The aim is to find which of 9 crystals that contain strontium has a formation energy of -2.4898 eV/atom, to within 0.1000 eV/atom. The formation energy is calculated for one candidate at a time with PBEsol in Quantum ESPRESSO. Previously calculated values of the volume per atom are as follows for each candidate.

| candidate | volume per atom (Å³) |
|---|---|
| Sr4SO3 (Pm-3m) | 19.7 |
| Sr3Fe2CuO6 (P4/mmm) | 12.9 |
| SrLa (CsCl type) | 42.0 |
| SrPbF4 (P4/mmm) | 16.5 |
| Sr2Cl2O (Cmmm) | 23.2 |
| SrTe2C2N2 (C2/c) | 22.9 |
| BaSrZrTiO6 (P4/n) | 13.2 |
| Sr3As4 (Fdd2) | 27.7 |
| SrGaSiH (P3m1) | 18.0 |

Candidates are picked using a trend seen in earlier results for crystals that contain strontium, where a larger volume per atom mostly goes with a higher formation energy.

1. SrLa is tried first and gives 0.2420 eV/atom.
2. Too high, so Sr2Cl2O is chosen next for its smaller volume per atom of 23.2 Å³. Its result is -2.5349 eV/atom.

The search is complete after two runs, as this is the crystal sought.